This search covers 15 crystals that contain zinc. The aim is a formation energy of -0.839 eV/atom, with a tolerance of 0.100 eV/atom, and the formation energy is computed with LDA in SIESTA for one candidate at a time.

Below are the values of mean nearest-neighbour distance for all candidates, as obtained in earlier calculations.

| candidate | structure | mean nearest-neighbour distance (Å) |
|---|---|---|
| ZnS | wurtzite | 2.312 |
| Mg2Zn5CdO8 | Cm | 1.958 |
| Zn4TeSe2S | P3m1 | 2.414 |
| Li2ZnGeSe2S2 | Fmm2 | 2.320 |
| Zn3GaInO6 | R3m | 1.955 |
| ZnAu2 | cubic Laves | 2.813 |
| MnZn3Be3Co | P-4m2 | 2.371 |
| K2ZnHgAs2 | P-6m2 | 2.838 |
| ZnGa4CdO8 | F-43m | 1.988 |
| ZnCd2F6 | P-3m1 | 2.186 |
| Mg5ZnO6 | P-6m2 | 2.005 |
| MgZn3Se2S2 | Amm2 | 2.353 |
| Mg2Zn4GaIn3O12 | Pm | 1.969 |
| Zn5Se4S | R3m | 2.394 |
| MgZn3Cd3Se7 | R3m | 2.494 |

Among crystals that contain zinc, a larger mean nearest-neighbour distance has mostly gone together with a higher formation energy in earlier results. That trend helps decide which candidate to try next.

1. The search begins with Mg2Zn4GaIn3O12, with a formation energy of -2.070 eV/atom.
2. The result is below the target, which points to a crystal with a larger mean nearest-neighbour distance. Next is MgZn3Se2S2 (2.353 Å), giving -0.921 eV/atom.

This crystal is the one we were looking for, so the search stops here.